### Finding the pressure that gives TiAl3 (I4/mmm) a chosen Drude plasma energy

At which pressure does the Drude plasma energy of TiAl3 (I4/mmm) come to 4.240 eV, within 0.005 eV? The following runs with PBEsol in VASP 6.6.1 settle this. Runs are limited to 0, 1.5, 3, 4.5 and 6 GPa, and no other setting can be chosen.

We start at 6 GPa and obtain 4.340 eV. With the first result too high and the first setting already at the edge of the range, there is only one direction left to search. Running 3 GPa next gives 4.294 eV. The linear estimate from the last two runs is about -0.5 GPa, so the next run is at 0 GPa, the nearest available setting. It gives 4.241 eV. This meets the target within the tolerance, and the search is complete after three runs.